Calculations with UPET at the PET-MAD-S 1.6+D3(BJ) level were used to find the pressure for which the density of AlB3N4 (Imm2) lies within 0.010 g/cm³ of 2.636 g/cm³. Only a fixed set of settings could be run, namely 0, 1.5, 3 and 4.5 GPa.

The first run, at 0 GPa, gave 2.436 g/cm³. It is known that pressure raises the density. Because the current value was too low, this pointed to 1.5 GPa as the next setting, and the run there gave 2.556 g/cm³. According to a linear estimate, the target lies at about 2.5 GPa. The run at 3 GPa, as close to this as the settings allow, gave 2.642 g/cm³. This falls within the tolerance, and the search was complete.